**Searching over the biaxial strain in the (0001) plane for a chosen Fermi velocity of NaMoO2 (R-3m)**

Here the goal is a Fermi velocity of 6.01 ×10⁵ m/s for NaMoO2 (R-3m), within 0.03 ×10⁵ m/s, and the setting to vary is biaxial strain in the (0001) plane. All runs use PBEsol in VASP 6.6.1. Runs were only possible at -1.2, 0, +1.2 and +2.4 %, so the answer is limited to those points.

A first run at 0 % yields 6.33 ×10⁵ m/s. To see which way to go from a value that is too high, a second run at +1.2 % is needed. It gives 6.16 ×10⁵ m/s. From a linear estimate through the last two runs, the target should be near +2.3 %. The closest available setting, +2.4 %, gives 6.00 ×10⁵ m/s. Close enough: the result is within tolerance, and three runs were needed in total.